**Determination of the strain along [100] under uniaxial stress at which CoCu3 (Cmmm) attains a prescribed density**

At which strain along [100] under uniaxial stress does the density of CoCu3 (Cmmm) come to 9.29 g/cm³, within 0.01 g/cm³? Calculations with PBEsol, carried out in VASP 6.6.1, are used to answer this. Only the settings 0, +1, +2 and +3 % are available for the runs.

A first run is made at 0 %. It gives 9.36 g/cm³. It is known that stretching a crystal usually lowers its density. As the value so far is too high, the next setting lies on the side this indicates, and the run at +1 % gives 9.32 g/cm³. A straight line through the last two runs reaches the target at about +1.8 %. The nearest available setting is +2 %, which gives 9.29 g/cm³. The target is thus met within the tolerance, and the search concludes after three runs.